At which biaxial strain in the (001) plane does the mean nearest-neighbour distance of Ag3SnP7 (P2_1/m) reach 2.320 Å, within 0.001 Å? We answer this with PET-MAD-S 1.6 calculations in UPET 0.3.1. Runs can be performed at 0, +1, +2 and +3 %, but not at any intermediate setting.

A first run at 0 % gives 2.316 Å. The value we have is too low, and stretching a crystal usually moves its atoms apart. This places the next run at +1 %, which returns 2.322 Å. The search ends without a match. Results for 0 % and +1 %, two adjacent settings, enclose 2.320 Å but both miss the tolerance. We report +1 %, at 2.322 Å, as the closest, and estimate from a straight line that the target would be reached at about +0.7 %.